### Which of the tin-doped crystals has the wanted substitution energy?

We want to find, among 10 tin-doped crystals, a crystal with a substitution energy of 1.219 eV, allowing 0.100 eV either way. The substitution energy is calculated one candidate after another with r2SCAN in the unnamed plane-wave code.

The table below lists, for each candidate, the distance to the site's neighbours obtained in earlier calculations.

```
candidate   crystal structure                      defect  mean distance to neighbours (Å)
AlIn4Sb2P3                R3m  Sn-doped, cell of 30 atoms                            2.671
SrAgBiSe3              P2_1/m  Sn-doped, cell of 24 atoms                            2.902
NiPdSi                  P-62m  Sn-doped, cell of 27 atoms                            2.621
In3Sb2P                  P3m1  Sn-doped, cell of 24 atoms                            2.843
AlFeCo2               Heusler  Sn-doped, cell of 32 atoms                            2.525
Ti2GaC               P6_3/mmc  Sn-doped, cell of 32 atoms                            2.978
NbVO5                      Cm  Sn-doped, cell of 28 atoms                            2.038
Al7Si                  P4/mmm  Sn-doped, cell of 64 atoms                            2.902
CrBO3                    R-3c  Sn-doped, cell of 40 atoms                            2.061
WSiGe                    I4mm  Sn-doped, cell of 27 atoms                            2.737
```

For tin-doped crystals, earlier results indicate that distance to the site's neighbours and substitution energy mostly run against each other. A larger distance to the site's neighbours tends to mean a smaller value of substitution energy, and we let this steer the search.

For Sn-doped Al7Si, our first candidate, the result is 0.603 eV. The value lies below the target, so the next candidate should have a smaller distance to the site's neighbours. We take Sn-doped In3Sb2P, with 2.843 Å, and obtain 0.881 eV. Joining the last two results by a straight line, we expect the target near a distance to the site's neighbours of 2.771 Å. The closest remaining candidate is Sn-doped WSiGe, at 2.737 Å, which yields 1.216 eV. So the answer is Sn-doped WSiGe, with 1.216 eV, found after three runs.